**Search among crystals of two elements for a specified Fermi velocity**

The task is to find, among 12 crystals of two elements, one whose Fermi velocity equals 5.51 ×10⁵ m/s within 0.30 ×10⁵ m/s. Each candidate is calculated in turn with SIESTA at the PBEsol level.

In the following table, the volume per atom known from earlier calculations is shown for each candidate.

| candidate | volume per atom (Å³) |
|---|---|
| AuSb2 (fluorite) | 26.488 |
| CoGe (CsCl type) | 12.054 |
| In2Ni (CdI2 type) | 18.710 |
| SnP (zinc blende) | 29.257 |
| AlPt (R-3m) | 14.742 |
| Pt2Si (I4/mmm) | 15.342 |
| TiN (zinc blende) | 11.844 |
| CuPt2 (I4/mmm) | 13.784 |
| Au3Sn (Fm-3m) | 19.002 |
| TaAl (Cmmm) | 16.403 |
| Ni3Cu (Pmmm) | 10.525 |
| Ni3Pd (Cu3Au type) | 11.525 |

The choice is guided by earlier results for crystals of two elements, in which the Fermi velocity is mostly higher where the volume per atom is larger. Starting with CoGe, the result is 3.00 ×10⁵ m/s. As the value lies below the target, TaAl is selected, having a larger volume per atom of 16.403 Å³. It gives 5.68 ×10⁵ m/s. This is the crystal that was sought, and the search ends after two runs.